The aim is to find the biaxial strain in the plane normal to [001] that brings the shortest interatomic distance of CdI2 (CdI2 type) to 2.973 Å, within 0.002 Å. We answer this with PBE+D3(BJ) in the unnamed plane-wave code. The available settings are limited to -3, -2.5, -2, -1, -0.5, 0, +0.5, +1, +2 and +3 %.

The search begins at 0 %, which gives 2.999 Å. The current value is too high. Since stretching a crystal usually moves its atoms apart, the next run uses −2 % and gives 2.981 Å. A straight line through the last two runs reaches the target at about −2.89 %. The nearest available setting is −3 %, which gives 2.973 Å. The search therefore ends after three runs, since the result falls within the tolerance.